## Setting the electron mean free path at 300 K of Mo (bcc) through the biaxial strain in the (001) plane

For Mo (bcc), I look for the biaxial strain in the (001) plane at which the electron mean free path at 300 K comes to 13.51 nm, within 0.03 nm, using r2SCAN in the unnamed plane-wave code. The available runs cover -1.6, -0.8, 0, +0.8 and +1.6 %, with nothing in between.

The first result, at 0 %, is 13.25 nm.

That is too low, and one run does not tell me which way to go, so I make a second run at +1.6 %. It gives 12.26 nm.

The value gets worse, so the direction is wrong. At -0.8 %, on the other side, I get 13.43 nm.

The value moves toward the target without reaching it, so I go on to -1.6 % and get 13.51 nm.

This lies within the tolerance, so I stop the search.